### Matching a given density among crystals of four elements

The aim is to find which of 14 crystals of four elements has a density of 9.52 g/cm³, within 0.30 g/cm³. The density is calculated for one candidate at a time with LDA in SIESTA 5.4.2. The table below lists each candidate together with its mean atomic mass, which is already known.

| candidate | structure | mean atomic mass (u) |
|---|---|---|
| Al8Sb3As3P2 | P3m1 | 54.24 |
| Re4Te5SeS2 | P3m1 | 127.16 |
| Al4AgPtRu2 | R-3m | 76.63 |
| AlBAsN | R3m | 31.68 |
| NaSiGeN3 | Cm | 27.62 |
| Ta3Nb3PN5 | C2 | 76.88 |
| Ba2TiSnO6 | Fm-3m | 53.72 |
| HfPtSe3S | Pm | 107.09 |
| Li3Ag3I5Br | P3m1 | 88.24 |
| Sc2TaNbO8 | P2 | 40.98 |
| Nb2MoCN2 | P-6m2 | 53.63 |
| Ti3V2MoN6 | Pmm2 | 35.46 |
| TaCoNiRu | Pmmm | 99.91 |
| Ba2ZrPbO6 | P4/mmm | 66.91 |

Earlier results for crystals of four elements show that a higher mean atomic mass mostly goes with a higher density. This tendency guided the choice of candidates.

The search begins with TaCoNiRu, which gives 13.45 g/cm³.

This result is too high, so a crystal with a lower mean atomic mass is taken next: Al8Sb3As3P2, with 54.24 u. It gives 3.72 g/cm³.

By a straight line through the last two points, the target corresponds to a mean atomic mass of about 81.46 u. Ta3Nb3PN5, with 76.88 u, is the closest of the remaining crystals and gives 11.27 g/cm³.

From the last two results, a linear estimate gives a mean atomic mass of roughly 71.63 u. The nearest remaining candidate, Ba2ZrPbO6, has 66.91 u and gives 7.46 g/cm³.

A linear estimate based on the two most recent results suggests a mean atomic mass near 72.30 u. Calculated next is Al4AgPtRu2, the nearest remaining at 76.63 u, giving 9.32 g/cm³.

Al4AgPtRu2 meets the target with 9.32 g/cm³, after five runs.